This search concerns KSbO3 (R-3): which thickness of a film with (10-11) faces brings its mean nearest-neighbour distance to 2.098 Å, within 0.002 Å? Each run is a calculation with PBEsol in the unnamed code. Only the settings 4.5, 9.1, 13.6 and 18.2 Å are available for runs.

The search begins at 18.2 Å, with a result of 2.103 Å. Since the first run was made at an extreme setting and returned a value that was too high, the search can continue in one direction only. The next run used 13.6 Å and gave 2.098 Å. This value meets the tolerance, and no further runs are needed.